Which of 11 crystals of space group R-3m that contain molybdenum gives a product of resistivity and mean free path of 6.6 ×10⁻¹⁶ Ω m²? We accept results within 0.1 ×10⁻¹⁶ Ω m². Calculations use PBEsol in VASP 6.6.1, one candidate at a time.

We already have volumes per atom for all candidates from earlier calculations. They are listed below.

| candidate | volume per atom (Å³) |
|---|---|
| MoB2 | 9.0 |
| W3Mo2 | 15.6 |
| W3Mo | 15.6 |
| WMo3 | 15.5 |
| W4Mo | 15.7 |
| Zr3Mo2 | 19.0 |
| Ta2Mo3 | 16.2 |
| TiMo3 | 15.3 |
| RuMo | 14.4 |
| NbMo3 | 15.8 |
| TaMo3 | 15.9 |

In earlier results for crystals of space group R-3m that contain molybdenum, candidates whose volume per atom is larger mostly have a product of resistivity and mean free path that is larger. We rely on this when choosing.

The search begins with W3Mo2, which gives 7.3 ×10⁻¹⁶ Ω m². The result is above the target. The next candidate should have a smaller volume per atom. We take RuMo, whose volume per atom is 14.4 Å³, and get 4.7 ×10⁻¹⁶ Ω m². Drawing a straight line through the last two results gives a volume per atom of about 15.3 Å³. We pick TiMo3, whose volume per atom of 15.3 Å³ is closest. It gives 6.6 ×10⁻¹⁶ Ω m². This crystal matches the target within the tolerance. The search is done.